# Biaxial strain in the (0001) plane needed for a target density in SiC (P3m1)

Goal: find the biaxial strain in the (0001) plane at which SiC (P3m1) has a density of 3.24 g/cm³, within 0.01 g/cm³. We use PBE calculations in VASP. The data set covers -1.5, -0.75, 0, +0.75 and +1.5 % and no other settings.

We start at 0 %. This gives 3.17 g/cm³. The value so far is too low. Since stretching a crystal usually lowers its density, the next run uses -0.75 %. It gives 3.21 g/cm³. The last two runs give a linear estimate of about -1.31 %. The next run is at -1.5 %, the nearest available setting. It gives 3.26 g/cm³. The search ends without a match. The target, 3.24 g/cm³, falls between the results for -1.5 % and -0.75 %. These are neighbouring settings, but neither is close enough. -1.5 % comes closest, at 3.26 g/cm³. Linear interpolation puts the target near -1.20 %.